Selection of a crystal with a target Fermi velocity from crystals of space group C2/m

Which of 13 crystals of space group C2/m has a Fermi velocity of 9.15 ×10⁵ m/s, within 0.30 ×10⁵ m/s? The candidates are calculated one by one with PBEsol in GPAW. The table below gives, for each candidate, the mean nearest-neighbour distance from earlier calculations.

| candidate | mean nearest-neighbour distance (Å) |
|---|---|
| CoCu | 2.4167 |
| Hf2SiGe | 2.7023 |
| TaNbRe2 | 2.7284 |
| ZnCuS2 | 2.3154 |
| Al3Ir | 2.6090 |
| Cu2AgPt | 2.6243 |
| Te | 3.0930 |
| IrRu | 2.6672 |
| InSn | 3.2866 |
| GaPb | 2.9700 |
| InPb | 3.2791 |
| MgPb | 3.1074 |
| Al3Pt | 2.5809 |

Earlier results for crystals of space group C2/m show that those with a larger mean nearest-neighbour distance mostly have a higher Fermi velocity. This guides the choice of candidates. The search begins with Te, which gives 7.78 ×10⁵ m/s. Since the value is too low, a candidate with a larger mean nearest-neighbour distance follows, namely InPb with 3.2791 Å. The calculation gives 10.84 ×10⁵ m/s. A straight line through the last two results puts the target at a mean nearest-neighbour distance of about 3.1763 Å. MgPb comes nearest among those left, at 3.1074 Å. It gives 9.34 ×10⁵ m/s. The result matches the target of 9.15 ×10⁵ m/s, so this is the crystal that was looked for.